The task is to find the pressure at which H6C12S4N2Cl2O (P-1) has a lattice parameter a of 3.5711 Å, allowing a deviation of 0.0100 Å. To do so, we perform calculations with r2SCAN+D3(BJ) in the unnamed plane-wave code. Only the settings 0, 1.5, 3 and 6 GPa are available for the calculations.

A first calculation is made at 0 GPa. The result is 3.6832 Å.

The current value is too high. From physics we expect the following: pressure usually shortens the lattice parameters. Following this, we continue with 3 GPa and obtain 3.5031 Å.

A linear estimate from the last two runs places the target near 1.9 GPa. The closest setting we can use is 1.5 GPa, and there the result is 3.5767 Å.

The value agrees with the target of 3.5711 Å within the tolerance, which concludes the search after three runs.